For Si3SnO8 (C2/m), the share of Si replaced by Ge was sought at which the calculated effective electron mass equals 0.38 mₑ within 0.01 mₑ. All runs used PBEsol in ABINIT 10.8.3. Runs are restricted to 0, 33.3, 66.7 and 100 %.

At 66.7 %, the initial value is 0.26 mₑ. One value that is too low does not indicate how the setting should change, so 33.3 % is tried next and gives 0.32 mₑ. Moving in the same direction but further, to 0 %, yields 0.38 mₑ. Since this is within the tolerance, no further runs are needed, and the search is complete after three runs.

Listed in the following table, in the order in which they were carried out, are all runs described above.

```
share replaced (%),electron mass (mₑ)
66.7,0.26
33.3,0.32
0,0.38
```